Our aim was to locate the pressure at which ScP (rock salt) has a density of 3.37 g/cm³, allowing a deviation of 0.02 g/cm³, and we did this through a series of PBE calculations in VASP 6.6.1. The set of settings we were able to run comprises 0, 4, 8 and 16 GPa and nothing else.

At 4 GPa, the first calculation returned 3.49 g/cm³. Since pressure raises the density, and the value found so far was too high, the search shifted to 0 GPa, where the result was 3.36 g/cm³. Since this is within the tolerance, the search was complete. By interpolation between the runs, exactly 3.37 g/cm³ corresponds to a setting of about 0.31 GPa.